Which of the crystals of four elements has the wanted mean nearest-neighbour distance

Among 11 crystals of four elements, we look for one with a mean nearest-neighbour distance within 0.0300 Å of 2.5092 Å. Calculations with PBEsol in VASP are run for one candidate at a time. For all candidates, the mean atomic mass is known in advance:

```
candidate             mean atomic mass (u)
Mg2Zn4Te3S3 (P3m1)                      66
RbLaV2O6 (Fm-3m)                        42
Zr2TiTaSi8 (C222)                       53
ZrHfN2O (I4mm)                          63
Sc2GeTe2Se2 (C2)                        82
Ba2Hg3As2O2 (I4/mmm)                   118
Li4SiGeO6 (Cm)                          19
Mn2Fe2Ni3Pt (Amm2)                      74
ZrHfGe2O8 (Pm)                          45
Li8ZrSnO8 (Amm2)                        22
RbKAl2Cl8 (Cmmm)                        39
```

For crystals of four elements, earlier results show that mean atomic mass and mean nearest-neighbour distance mostly rise together: a higher mean atomic mass usually means a larger mean nearest-neighbour distance. The choice follows from this. For the first candidate, Ba2Hg3As2O2, the calculation gives 2.6235 Å. This is too high, so the next candidate should have a lower mean atomic mass: Sc2GeTe2Se2, with 82 u. It gives 2.6686 Å. For Sc2GeTe2Se2, the value went the wrong way, contrary to the rule of thumb. The mean atomic mass clearly does not decide everything, and we go on. To bring the value down, we pick a crystal whose mean atomic mass is lower: Mg2Zn4Te3S3, at 66 u. The result is 2.4243 Å. A straight line through the last two results puts the target at a mean atomic mass of about 72 u. Among the remaining candidates, Mn2Fe2Ni3Pt comes nearest, with 74 u, and gives 2.4954 Å. Its value matches the target of 2.5092 Å within the tolerance, and the search stops after four runs.